The target is a density of 1.609 g/cm³, within 0.200 g/cm³, among 10 crystals of two elements. Each candidate is calculated separately with PBEsol+D3(BJ) in GPAW 26.7.0.

Each candidate comes with a known mean atomic mass, listed below.

| candidate | structure | mean atomic mass (u) |
|---|---|---|
| ZnO | wurtzite | 40.69 |
| SrHg | CsCl type | 144.11 |
| ClF3 | Cmc2_1 | 23.11 |
| GaN | wurtzite | 41.87 |
| MgH2 | rutile | 8.77 |
| K2S | antifluorite | 36.75 |
| MgS2 | P6_3/mmc | 29.48 |
| BAs | zinc blende | 42.87 |
| MgAg | CsCl type | 66.09 |
| MgS | zinc blende | 28.18 |

Among crystals of two elements, a higher mean atomic mass mostly goes with a higher density, according to earlier results. The search uses this.

1. Calculated first, ClF3 gives 2.550 g/cm³.
2. This is more than the target, which points toward a lower mean atomic mass. MgH2, with 8.77 u, gives 1.511 g/cm³.

This crystal is the one looked for, found after two runs.